We look for the pressure that gives V2FeAu (P4/mmm) a maximum atomic spin moment of 1.102 μB, within 0.020 μB, using PBEsol calculations in VASP 6.6.1. You may choose from 0, 4, 8, 12 and 16 GPa, and no other settings are possible.

At 0 GPa, the first run gives 1.137 μB. Since the starting setting was an extreme one and its result came out too high, the search can only move in one direction. Trying 4 GPa gives 1.052 μB. Between the neighbouring settings 0 GPa and 4 GPa, the results bracket 1.102 μB, yet both miss the tolerance. Of the two, 0 GPa comes closest with 1.137 μB. Interpolating linearly, the target would be reached near 1.6 GPa.